## Finding the biaxial strain in the (001) plane that gives BaZr2PbO6 (Amm2) a specified band gap

The task is to find the biaxial strain in the (001) plane at which the band gap of BaZr2PbO6 (Amm2) reaches 3.37 eV, within 0.03 eV. This is answered by calculations with PBEsol in VASP. The settings for which runs can be made are limited to 0, +1.5, +3 and +4.5 %. Values between or beyond these cannot be calculated.

Starting at +1.5 %, the calculation gives 3.24 eV. As the value falls short of the target and one point gives no direction, a second calculation is carried out at +4.5 %. It yields 2.81 eV. Drawing a straight line through the last two points puts the target near +0.6 %. The next run is therefore made at 0 %, the nearest available setting, and gives 3.39 eV. This result is acceptable within the tolerance, which ends the search.